## Biaxial strain in the (001) plane required for a target volume per atom in Fe2Co (Fmmm)

Target: a volume per atom of 11.224 Å³ for Fe2Co (Fmmm), within 0.020 Å³. Variable: biaxial strain in the (001) plane. Method: PBE in Quantum ESPRESSO. The available settings are limited to -3, -2, -1 and 0 %.

Run 1 at 0 % yields 11.536 Å³.

The last result was too high. Given that stretching a crystal usually gives it more volume, -2 % is chosen next. It yields 11.230 Å³. This is within tolerance. The search ends.